We look for a crystal among 17 films with (10-10) faces with a surface energy of 1.244 J/m², to within 0.080 J/m². Each run covers one candidate, with PET-OMat-S in UPET.

For each candidate, the mean nearest-neighbour distance from earlier calculations is listed below.

```
candidate           crystal structure    film  mean nearest-neighbour distance (Å)
TaCr2(10-10)                 P6_3/mmc  12.6 Å                               2.5125
MgS(10-10)                     P6_3mc  10.5 Å                               2.3849
ZrHfC2(10-10)                    R-3m   3.8 Å                               2.1620
Ba3Al3SiGe2(10-10)                R32   6.6 Å                               2.8077
NiPdSi(10-10)                   P-62m  21.2 Å                               2.3587
CoAg(10-10)                      R-3m   5.4 Å                               2.4807
Al2InN3(10-10)                  P-3m1  10.5 Å                               1.9630
PtRh(10-10)                      R-3m   4.7 Å                               2.5906
ZnO(10-10)                   wurtzite   5.7 Å                               1.8979
Mg2SnS3(10-10)                  P-3m1  16.4 Å                               2.5495
TaMoN2(10-10)                   P-3m1   7.5 Å                               2.1281
ScAgGe(10-10)                   P-62m   3.9 Å                               2.6869
Sc2InN3(10-10)                  P-3m1   5.6 Å                               2.0583
AlSb(10-10)                  wurtzite  11.4 Å                               2.6648
TiCrC2(10-10)                    R-3m   3.4 Å                               1.9682
Al5GaN6(10-10)                   P31m   9.4 Å                               1.8580
Mg5In(10-10)                    P-62m  19.2 Å                               3.1211
```

The choice is guided by earlier results for films with (10-10) faces: there, a larger mean nearest-neighbour distance mostly means a lower surface energy.

1. Run 1, Ba3Al3SiGe2(10-10): 0.672 J/m².
2. The result is below the target, so the next candidate has a smaller mean nearest-neighbour distance. PtRh(10-10), at 2.5906 Å, gives 1.917 J/m².
3. A straight line through the last two results puts the target at a mean nearest-neighbour distance of about 2.7080 Å. Of the remaining candidates, ScAgGe(10-10) comes nearest (2.6869 Å) and gives 1.193 J/m².

This crystal fits the target within tolerance, so the search stops here.